### Finding the biaxial strain in the (0001) plane that gives HfTi4Se10 (P-3m1) a chosen in-plane stress

Our target is an in-plane stress of −3.448 GPa for HfTi4Se10 (P-3m1), within 0.300 GPa. We vary the biaxial strain in the (0001) plane and calculate each setting with PBE+D3(BJ) in GPAW 26.7.0. Here the calculation accepts only a few settings, namely -2.4, -1.2, +1.2 and +2.4 %.

We start with +2.4 % and obtain 2.994 GPa.

So far the result is too high. We know that more stretching needs more tensile stress. This points us to +1.2 %, and the run there gives 1.571 GPa.

We fit a straight line to the last two runs and read off about −3.0 %. The run at −2.4 %, nearest to that, gives −3.386 GPa.

The result matches −3.448 GPa within the tolerance, which ends the search.